A value of the thickness of a film with (010) faces is looked for at which the density of states near the Fermi level of NiSb2 (Pnnm) lies within 0.020 states/eV per atom of 0.486 states/eV per atom. The calculations are done in the unnamed code with PBEsol. It should be kept in mind that runs are possible at 6.3, 9.4, 12.5 and 15.7 Å and at no other settings.

To begin with, a calculation is made at 6.3 Å. It gives 0.886 states/eV per atom. The first run was made at an end of the range, and the value obtained was too high. Only the settings on one side therefore remain, so 12.5 Å is tried next. It gives 0.529 states/eV per atom. The direction of the last step was correct, but a larger change is needed. The calculation is therefore repeated at 15.7 Å, and 0.483 states/eV per atom is found. The difference from the target, 0.486 states/eV per atom, is now within the tolerance, so the search can be ended.